We seek the biaxial strain in the (0001) plane at which Ga4SbAs2P (R3m) has a mean nearest-neighbour distance of 2.4528 Å, within 0.0008 Å. The answer comes from PBEsol calculations in VASP. Only the settings 0, +1, +2 and +3 % are available for runs.

At 0 %, the first run yields 2.4402 Å. The value so far is too low. It is known that stretching a crystal usually moves its atoms apart. The next run therefore used +2 % and gave 2.4525 Å. This meets the target of 2.4528 Å within the tolerance. The search ends after two runs.